There are 12 candidates, all crystals of space group P3m1 that contain carbon. The goal is an elastic constant C11 of 339 GPa, with a tolerance of 10 GPa. Calculations use SevenNet-l3i5 in SevenNet 0.13.0, one crystal at a time. Earlier calculations give the formation energy of each candidate:

| candidate | formation energy (eV/atom) |
|---|---|
| TaSi2C3 | -0.1302 |
| HfSiSnC | 0.4604 |
| NbGeC2 | 0.2694 |
| K2Ge2CS | 0.0416 |
| ZrHfCO | -1.7342 |
| Nb3VCN3 | -0.7894 |
| HfWC | -0.4014 |
| Ta2VCN2 | -0.7612 |
| TiWC | -0.4998 |
| TiNbC | -0.5980 |
| Si5SnC6 | -0.0060 |
| TaNbVC3 | -0.5219 |

The choice is guided by earlier results for crystals of space group P3m1 that contain carbon. There, a higher formation energy usually means a lower elastic constant C11.

Candidate one is K2Ge2CS. Result: 83 GPa. The result is too low. Next is Ta2VCN2, with a lower formation energy (-0.7612 eV/atom). It gives 475 GPa. By a linear estimate, the target lies near a formation energy of -0.4827 eV/atom. The next candidate is TiWC (-0.4998 eV/atom), the closest left. It gives 333 GPa. This is the crystal that was looked for. The search took three runs.